## Screening films with (010) faces for ionisation energy

This section identifies which of 13 films with (010) faces has an ionisation energy of 6.659 eV, within 0.070 eV. The ionisation energy is calculated for one candidate at a time with PBE in GPAW.

Earlier calculations give the band gap of each candidate, as listed in the following table.

```
candidate	crystal structure	film	band gap (eV)
Ag2S(010)	Cmcm	3.7 Å	2.1
Cd4Se3S(010)	Cm	4.3 Å	2.2
ZrTiS4(010)	P2_1/m	7.5 Å	1.1
Sc2GeTe3Se(010)	Imm2	8.8 Å	0.5
Ti2SiTe6(010)	C2/m	3.6 Å	0.5
Al2AsP(010)	Cm	9.9 Å	0.9
In3SbAsP(010)	Cm	8.9 Å	0.9
Si3Ge4Sn2C(010)	Cm	3.9 Å	0.7
Zn6Se5S(010)	Cm	18.1 Å	1.6
BiSbO4(010)	Cmmm	7.4 Å	1.6
SiO2(010)	Cc	4.4 Å	5.4
Ga5Sb2As3(010)	Cm	6.3 Å	0.3
ZrTiO4(010)	P2_12_12	12.8 Å	2.7
```

Among films with (010) faces, a larger band gap has in earlier results mostly gone together with a higher ionisation energy, and the selection follows this relation.

1. The search begins with Sc2GeTe3Se(010), whose ionisation energy comes out as 4.629 eV.
2. A result below the target calls for a crystal with a larger band gap. The next candidate, ZrTiO4(010) (2.7 eV), gives 6.643 eV.

The result matches the target of 6.659 eV within the tolerance, so this is the crystal that was looked for.